This section concerns the strain along [1-100] under uniaxial stress needed for the band gap of Ga2SeS (P3m1) to reach 0.905 eV, within a tolerance of 0.010 eV. I ran PBE+D3(BJ) calculations in GPAW 26.7.0 at successive settings. Calculations can be carried out only at the following settings: 0, +1, +2 and +3 %.

The initial calculation at 0 % resulted in 0.999 eV. Starting from an extreme setting gave a value that was too high. With every remaining setting on one side, +2 % was tried next, and the result was 0.816 eV. A straight line through the last two runs reaches the target at about +1.0 %. The nearest available setting is +1 %, which gave 0.908 eV. This lies within the tolerance around the target of 0.905 eV, so I ended the search after three runs.

For reference, I give every run in the following table, in the order in which it was performed.

\begin{tabular}{lr}
\hline
strain (\%) & band gap (eV) \\
\hline
0 & 0.999 \\
2 & 0.816 \\
1 & 0.908 \\
\hline
\end{tabular}